The goal is to find, among 11 crystals of space group Pm, a crystal whose density is 6.8 g/cm³ to within 0.1 g/cm³. The density was computed with PET-OMAD-S+D3(BJ) in UPET, candidate by candidate. The table lists the mean atomic mass of each candidate, which was known beforehand:

| candidate | mean atomic mass (u) |
|---|---|
| ZrSiGeN4 | 35.4 |
| Y2Sc4GaInN8 | 40.9 |
| ScAlGa2N4 | 33.4 |
| TiSiGeN4 | 29.2 |
| Ge5SnN8 | 42.4 |
| AlInSbP | 73.6 |
| HfSiGeN4 | 47.9 |
| Si7GeC8 | 22.8 |
| AlGa6InN8 | 42.0 |
| Hf5GeN8 | 76.9 |
| Zn3CdSn2O8 | 48.1 |

The earlier results for crystals of space group Pm point to a trend: a higher mean atomic mass mostly goes along with a higher density. That's what guides the choice here.

Starting with Ge5SnN8, the calculated density is 5.5 g/cm³. The value falls short, so the search moves to a higher mean atomic mass. Zn3CdSn2O8, with 48.1 u, comes out at 6.8 g/cm³. This one meets the target of 6.8 g/cm³, so the search ends here after two runs.